Search over share of Ge replaced by Si for Ge (Cmcm). Goal: density = 4.464 g/cm³ within 0.100 g/cm³. Runs: PBE, GPAW. Runs are available only at 0, 25, 50, 87.5 and 100 %.

The first calculation, at 87.5 %, gives 2.677 g/cm³. Below target, direction unknown from one point. Second run at 100 % gives 2.274 g/cm³. A line through the last two results gives about 32 %. Nearest setting is 25 %, result 4.448 g/cm³. This is within the tolerance around the target of 4.464 g/cm³, so the search ends here after three runs.

All runs described above, in the order they were made:

| share replaced (%) | density (g/cm³) |
|---|---|
| 87.5 | 2.677 |
| 100 | 2.274 |
| 25 | 4.448 |